Here the question is which of 9 crystals that contain cadmium gives a formation energy of -0.68 eV/atom. A deviation of 0.05 eV/atom is allowed. The formation energy is calculated candidate by candidate, using PBE in GPAW 26.7.0.

We start from known values. Earlier calculations give the mean nearest-neighbour distance of all candidates, listed here.

\begin{tabular}{lrr}
\hline
candidate & structure & mean nearest-neighbour distance (Å) \\
\hline
MgCdHg2Te4 & Pmm2 & 2.842 \\
Ba3Nb2CdO9 & P-3m1 & 2.187 \\
ZnCdSe2 & R3m & 2.532 \\
Cd2TeSe & Amm2 & 2.760 \\
GaCd2CuSe4 & Cm & 2.508 \\
ZnCdP4 & F222 & 2.327 \\
MgZn2Cd3O6 & Cm & 2.064 \\
CdSnTe3 & R3m & 2.997 \\
CdW6PbSe6 & P-6 & 2.752 \\
\hline
\end{tabular}

Earlier results cover crystals that contain cadmium. In them, the formation energy is mostly higher where the mean nearest-neighbour distance is larger. This helps decide which candidate to try. Start with CdSnTe3. The calculation gives -0.17 eV/atom. This lies above the target. A smaller mean nearest-neighbour distance should help. MgCdHg2Te4 is taken next, with a mean nearest-neighbour distance of 2.842 Å. The result is -0.43 eV/atom. Draw a straight line through the last two results. It reaches the target near a mean nearest-neighbour distance of 2.693 Å. The closest remaining candidate is CdW6PbSe6, with 2.752 Å. Its result is -0.17 eV/atom. Against the rule of thumb, CdW6PbSe6 moved the result away from the target. The mean nearest-neighbour distance is not the only factor. The search continues. To lower the result, ZnCdSe2 is chosen, whose mean nearest-neighbour distance is smaller (2.532 Å). Its value is -0.65 eV/atom. The value lies within the tolerance. The crystal we wanted has been found.